Here we search for the thickness of a film with (11-20) faces that brings the ionisation energy of AlGaPN (P3m1) to 5.141 eV within 0.020 eV, using PBE in Quantum ESPRESSO. The available settings are 5.3, 7.1, 8.9 and 10.6 Å, and no others can be used for a run.

We begin with 7.1 Å, which gives 5.395 eV.
Since the result is too high and one run gives no direction, we add a run at 8.9 Å. It gives 5.153 eV.
That is within the tolerance, and the search ends here.